Selecting a crystal by volume per atom from crystals that contain hafnium

A volume per atom of 16.77 Å³, within 0.50 Å³, is the target for a search among 9 crystals that contain hafnium. The calculations use PBEsol in VASP 6.6.1, one candidate after another.

The table lists the known mean atomic mass of every candidate.

```
candidate      structure  mean atomic mass (u)
HfMoC               P3m1                 95.48
YZrHf2             P-6m2                134.28
Hf3Nb2Mo3N8           Pm                 70.07
HfCoNiSi2           Cccm                 70.46
SrHf5               P2/m                163.34
Hf3TiNb2N6         P-3m1                 71.10
ZrHf3O8             R-3m                 62.89
CaHfAl2O6          I-42m                 36.85
HfCo2        cubic Laves                 98.79
```

The search is guided by a trend seen in earlier results for crystals that contain hafnium: where the mean atomic mass is higher, the volume per atom is mostly larger as well.

1. The first candidate is ZrHf3O8, with a volume per atom of 10.62 Å³.
2. Too low, so the search moves to a higher mean atomic mass. The choice is HfCo2, with 98.79 u, which gives 12.87 Å³.
3. A linear estimate from the last two results points to a mean atomic mass of about 161.02 u. The closest remaining candidate is SrHf5, at 163.34 u, which gives 24.04 Å³.
4. A straight line through the last two results puts the target at a mean atomic mass of about 121.33 u. Of the crystals left, YZrHf2 comes nearest (134.28 u) and gives 23.52 Å³.

The search ends without a match. From the results so far and the rule that guided the search, the wanted crystal should have a mean atomic mass between 98.79 u and 134.28 u, yet no untried candidate falls in that range. The closest result was 12.87 Å³, for HfCo2.